### Searching crystals of space group Pbcn for a target band gap

This search asks which of 8 crystals of space group Pbcn has a band gap of 3.6 eV, within 0.2 eV. We calculate the band gap with PBE0@PBE in GPAW 26.7.0, one candidate at a time. A prior relaxation with PBEsol provides the crystal structures for these calculations.

The mean atomic mass is available in advance for every candidate and appears in the table below.

```
candidate  mean atomic mass (u)
ZrO2                      41.07
SnO2                      50.24
SiO2                      20.03
Ir2Se3                   124.27
Os2Si3                    92.94
GeO2                      34.88
Ru2Si3                    57.28
TaAlO4                    45.32
```

In earlier results, crystals of space group Pbcn whose mean atomic mass is higher mostly show a band gap that is smaller. The choice of candidates relies on this.

For Ru2Si3, the first candidate, the calculation yields 1.7 eV. Since the value is too low, we move to a lower mean atomic mass and calculate GeO2 (34.88 u), which yields 4.4 eV. From a straight line through the last two points, the target lies at a mean atomic mass near 41.52 u. The nearest remaining crystal, ZrO2 at 41.07 u, returns 6.6 eV. Contrary to the rule of thumb, ZrO2 moves the result away from the target, so the mean atomic mass does not tell the whole story. Since the value is too high, we move to a higher mean atomic mass and calculate SnO2 (50.24 u), which yields 3.7 eV. That matches the target of 3.6 eV within the tolerance, and the search ends after four runs.